For Mg3TeSe2 (P3m1), the band gap depends on the biaxial strain in the (0001) plane. The search seeks a band gap of 2.887 eV, within 0.007 eV. The calculations use VASP 6.6.1 with mBJ. The calculations used structures relaxed beforehand with PBEsol. The possible settings are -1.5, -0.75, 0, +0.75 and +1.5 %. Values between them were not calculated.

A first calculation at +1.5 % yields 2.913 eV.

A result that is too high at an extreme setting leaves settings on one side only. The search therefore continued with 0 %. This run gave 2.854 eV.

A linear estimate from the last two runs puts the target near +0.84 %. The closest setting is +0.75 %, which gives 2.887 eV.

This is within the tolerance, and the search ended.